# Search for the strain along a shortest lattice vector under uniaxial stress that gives InS (single layer) a target electron affinity

At which strain along a shortest lattice vector under uniaxial stress does InS (single layer) have an electron affinity of 4.43 eV? A deviation of up to 0.01 eV is accepted. The search uses PBE+D3(BJ)+SOC calculations run in SIESTA. No runs can be made at settings other than -2.4, -1.2, 0, +1.2 and +2.4 %.

At 0 %, the first run gives 4.34 eV.

The result lies below the target. The direction of change is not yet known. A second run follows at -2.4 %. It gives 4.26 eV.

The last two results define a straight line. It meets the target near +2.7 %. The next run is at +2.4 %, the nearest available setting, and gives 4.45 eV.

The target is enclosed by the runs at 0 % and +2.4 %. The next run is placed at +1.2 %. The result is 4.39 eV.

The search ends without a match. The target, 4.43 eV, falls between the results for +1.2 % and +2.4 %. These two settings are adjacent. Neither lies within the tolerance. The best result is 4.45 eV, obtained with +2.4 %. Interpolating linearly gives about +2.0 %.

The table below lists all runs described above, in the order in which they were made.

```
strain (%)	electron affinity (eV)
0	4.34
-2.4	4.26
2.4	4.45
1.2	4.39
```